# Surface energy of films with (10-10) faces that contain tellurium: search for a target value

Calculations with PBEsol in the unnamed code determine the surface energy of 9 films with (10-10) faces that contain tellurium, one at a time, until one comes to 0.52 J/m², within 0.01 J/m². Earlier calculations give the mean nearest-neighbour distance for every candidate, as listed below.

| candidate | crystal structure | film | mean nearest-neighbour distance (Å) |
|---|---|---|---|
| Pd3PtTe4(10-10) | P-3m1 | 3.6 Å | 2.6932 |
| AuPd2Te6(10-10) | P-31m | 12.3 Å | 2.6345 |
| PtTe(10-10) | NiAs type | 14.6 Å | 2.7658 |
| Sn3Te2S(10-10) | P-3m1 | 15.0 Å | 2.8855 |
| PtTeSe(10-10) | P-3m1 | 17.0 Å | 2.5752 |
| Pd2Te3(10-10) | R-3 | 8.1 Å | 2.6136 |
| RhTe2(10-10) | CdI2 type | 10.2 Å | 2.5723 |
| CdTe(10-10) | P3_121 | 9.1 Å | 2.7595 |
| ScInTe2(10-10) | R-3m | 10.8 Å | 2.8709 |

The choice among films with (10-10) faces that contain tellurium is guided by earlier results. Within films with (10-10) faces that contain tellurium, a larger mean nearest-neighbour distance mostly comes with a lower surface energy.

Sn3Te2S(10-10) comes first and gives a surface energy of 0.38 J/m².

With the value too low, the next candidate is PtTe(10-10), with a smaller mean nearest-neighbour distance (2.7658 Å). It yields 0.52 J/m².

This crystal meets the target of 0.52 J/m², so the search stops here.